To find the strain along [111] under uniaxial stress that gives Al4Sb3P (P-43m) a volume per atom of 27.14 Å³ (within 0.02 Å³), I ran Quantum ESPRESSO 7.5 with PBE+D3 at several settings. The calculations can only be done at 0, +1, +2 and +3 %, so those are the values to pick from.

The first run, at +2 %, gave 27.30 Å³. So far the value is too high. Since stretching a crystal usually gives it more volume, the next setting should be 0 %. It gives 26.98 Å³.

From the last two runs, a linear estimate gives roughly +1.0 %. So I ran +1 %, the nearest setting. That gave 27.14 Å³. This lies within the tolerance of the target. The search took three runs.